Target: a lattice parameter c of 9.056 Å for TiTaGaO6 (P4_2nm), within 0.004 Å. Setting varied: pressure. Method: PBE in VASP 6.6.1. Values are available at 0, 2.5, 5 and 7.5 GPa. Other settings have no entries.

We start at 0 GPa. This gives 9.065 Å. The current value is too high. The next setting is 5 GPa, because pressure usually shortens the lattice parameters. The result is 9.023 Å. The runs at 0 GPa and 5 GPa are on either side of the target. A run at 2.5 GPa in between gives 9.044 Å. No setting meets the target. 0 GPa and 2.5 GPa are neighbours, and the target of 9.056 Å lies between their results. Neither result is within the tolerance. The closest is 0 GPa, with 9.065 Å. A straight line between the two results reaches 9.056 Å at about 1.1 GPa.